Among 13 point defects in crystals that contain titanium, one with a defect formation energy of 14.40 eV, within 0.50 eV, is sought. Calculations use SevenNet-l3i5 in SevenNet, for one candidate at a time.

Earlier calculations give the outward shift of the neighbours of each candidate. The table lists these values.

| candidate | crystal structure | defect | mean outward shift of neighbours (Å) |
|---|---|---|---|
| HfTi3N4 | Pm-3m | Ti vacancy, cell of 31 atoms | 0.09 |
| Ti3TlN | Pm-3m | N vacancy, cell of 34 atoms | 0.00 |
| Ti3NbO8 | Cmmm | O vacancy (site 2 of 3), cell of 23 atoms | 0.24 |
| TiTaAlC | P-3m1 | C vacancy (next to 6 Ta), cell of 31 atoms | −0.03 |
| Ba2ZrTiO6 | Fm-3m | Zr vacancy, cell of 39 atoms | 0.12 |
| BaSr2Ti3O9 | P-3m1 | Ti vacancy (site 1 of 2), cell of 29 atoms | 0.15 |
| TiVCN | R3m | N vacancy, cell of 27 atoms | 0.09 |
| Hf3TiO8 | I-42m | Hf vacancy (8-fold site), cell of 23 atoms | 0.23 |
| Ti3Al2Mo3C4 | P3m1 | Ti vacancy (site 2 of 3), cell of 47 atoms | 0.03 |
| TiGeO4 | Cmmm | O vacancy (next to 2 Ge and 1 Ti), cell of 23 atoms | 0.07 |
| Hf4TiN5 | I4/mmm | N vacancy (next to 6 Hf), cell of 49 atoms | −0.02 |
| HfTiPb2O6 | P4mm | O vacancy (next to 1 Ti), cell of 39 atoms | 0.42 |
| TiRu | CsCl type | Ti vacancy, cell of 31 atoms | 0.02 |

Earlier results for point defects in crystals that contain titanium show that those with a larger outward shift of the neighbours mostly have a higher defect formation energy. This guides the choice of candidate.

For the Hf vacancy in Hf3TiO8, the first candidate, the defect formation energy is 16.23 eV.

The result is too high. We turn to a smaller outward shift of the neighbours and choose the Ti vacancy in BaSr2Ti3O9 (0.15 Å). It yields 14.02 eV.

This crystal meets the target of 14.40 eV. No more candidates need testing.